At which biaxial strain in the (001) plane does the mean nearest-neighbour distance of TiAlNi4 (F-43m) reach 2.40 Å, within 0.01 Å? This is answered here by calculations with PBEsol in GPAW 26.7.0. The runs were limited to -2.4, -1.6, -0.8 and 0 %, and any answer has to be chosen from among these settings.

A first calculation at 0 % yields 2.46 Å. Because stretching a crystal usually moves its atoms apart, a result that is too high tells us which side to search on. The next run uses -1.6 % and gives 2.42 Å. The last two results, joined by a straight line, reach the target at about -2.40 %. Taking the nearest available setting, -2.4 %, gives 2.40 Å. The value is within the tolerance, which completes the search after three runs.